Calculations with PBEsol in VASP are used to search 12 crystals with the half-Heusler structure for one with a mean nearest-neighbour distance of 2.54 Å, within 0.02 Å. Only one candidate is calculated at a time.

For all candidates, the mean atomic mass is known in advance. The values are as follows.

| candidate | mean atomic mass (u) |
|---|---|
| ZrIrSb | 135.1 |
| AlCuGe | 54.4 |
| ZnAlPd | 66.3 |
| TiVSi | 42.3 |
| CoPtSi | 94.0 |
| LuPdSb | 134.4 |
| VNiSi | 45.9 |
| YPdSb | 105.7 |
| TmNiAs | 100.8 |
| TaIrGe | 148.6 |
| NiReP | 92.0 |
| ErAuSn | 161.0 |

Earlier results for crystals with the half-Heusler structure show a tendency for a higher mean atomic mass to go with a larger mean nearest-neighbour distance, and this tendency guides the search.

1. A first calculation is made for LuPdSb, giving 2.79 Å.
2. As the result is too high, ZnAlPd is taken next, its mean atomic mass of 66.3 u being lower. The calculation gives 2.54 Å.

For ZnAlPd, a value of 2.54 Å is found, which meets the target. The search is therefore complete after two runs.